Of 14 crystals that contain selenium, which reaches an effective hole mass of 0.561 mₑ (tolerance 0.070 mₑ)? Each candidate is calculated in turn with LDA in SIESTA. The crystal structures were relaxed beforehand with PBE. Known minimum direct gap per candidate, taken from previous calculations:

```
candidate,structure,minimum direct gap (eV)
NaLiSe,half-Heusler,2.39
MgPb4Te2Se3,Cm,0.91
Pb8Te3Se4S,P3m1,0.94
In4Te2SeS,Cm,0.55
NaGaSe2,I4/mcm,1.59
Mg2Pb2TeSe3,P3m1,1.74
MgZnSeS,P3m1,1.64
Al2CdSe4,spinel,1.20
Y2ZnSe4,I-42m,1.62
Rb4SeS4,P-43m,1.40
Y2CdSe4,spinel,0.47
Sc2ZnSe4,I-42m,2.05
ZnIn2Se4,I-42m,0.65
ZnCdSeS,P3m1,0.61
```

The choice of candidate relies on earlier results for crystals that contain selenium, in which a larger minimum direct gap mostly came with a larger effective hole mass.

For Mg2Pb2TeSe3, calculated first, the result is 0.959 mₑ. A smaller minimum direct gap should lower the result. Candidate Y2ZnSe4 (1.62 eV) gives 0.930 mₑ. The result is too high. The next candidate is NaGaSe2, with a smaller minimum direct gap of 1.59 eV. It gives 0.600 mₑ. This crystal is the one sought. Search complete.